Among 11 sheets that contain molybdenum, which one has a density of states near the Fermi level of 0.62 states/eV per atom, within 0.01 states/eV per atom? PBE calculations in the unnamed code are run for one candidate at a time. Mean nearest-neighbour distance for each candidate, from earlier calculations:

| candidate | mean nearest-neighbour distance (Å) |
|---|---|
| TaVMo2Se8 | 2.531 |
| TiTaMo2Se8 | 2.554 |
| ReMoO6 | 1.803 |
| MoSnSe3S | 2.529 |
| TaNbMo2Se8 | 2.566 |
| NbMoSeS3 | 2.451 |
| MoTe2 | 2.747 |
| ZrTaMo2Se8 | 2.579 |
| MoSnS4 | 2.452 |
| NbMoS4 | 2.432 |
| TaWMo2Se8 | 2.555 |

Trend for sheets that contain molybdenum: larger mean nearest-neighbour distance, mostly higher density of states near the Fermi level. Used to guide the search.

The first candidate is ReMoO6. Its density of states near the Fermi level is 0.20 states/eV per atom. Too low. Next is a crystal with a larger mean nearest-neighbour distance, TiTaMo2Se8 at 2.554 Å. Result: 0.62 states/eV per atom. This crystal meets the target. Done.